### Finding the biaxial strain in the (110) plane at which BaCu2O2 (I4_1/amd) reaches a given density

The question is at which biaxial strain in the (110) plane the density of BaCu2O2 (I4_1/amd) reaches 5.86 g/cm³, within 0.01 g/cm³. I answered it with HSE06 calculations in VASP. The setup allows runs at -3, -1.5, 0, +1.5 and +3 % and at no other settings.

The first setting is 0 %. The result is 5.90 g/cm³. The value so far is too high. Since stretching a crystal usually lowers its density, the next run was +3 %, which gave 5.78 g/cm³. The linear estimate from the last two runs is about +1.0 %. The closest setting available is +1.5 %, giving 5.85 g/cm³. The result is within the tolerance. The search is finished after three runs.